Which of 9 crystals of space group I-4 had a band gap of 3.95 eV, to within 0.10 eV, was determined by calculating one candidate at a time with HSE03 in VASP. The crystal structures had been relaxed beforehand with PBE.

The known values of mean atomic mass for the candidates were:

| candidate | mean atomic mass (u) |
|---|---|
| YPS4 | 41 |
| AsPS4 | 39 |
| Sc2CdS4 | 47 |
| Li2AlBS4 | 22 |
| Ga2CdS4 | 54 |
| SrLa4HgSe8 | 105 |
| In2CuAgS4 | 66 |
| ScPS4 | 34 |
| NaLiB2O4 | 14 |

Since earlier results for crystals of space group I-4 had mostly paired a higher mean atomic mass with a smaller band gap, this relation was used to pick the next candidate.

The first candidate was AsPS4, with a band gap of 1.34 eV. A result that low called for a lower mean atomic mass. The next candidate, NaLiB2O4, with a mean atomic mass of 14 u, gave 8.39 eV. The linear estimate from the last two results pointed to a mean atomic mass of about 30 u, and ScPS4, whose mean atomic mass was 34 u, came closest of the remaining crystals. It gave 2.40 eV. A straight line through the last two results put the target at a mean atomic mass of about 29 u. Of the remaining candidates, Li2AlBS4 (22 u) came nearest and gave 3.89 eV. This crystal met the tolerance, and the search stopped after four runs.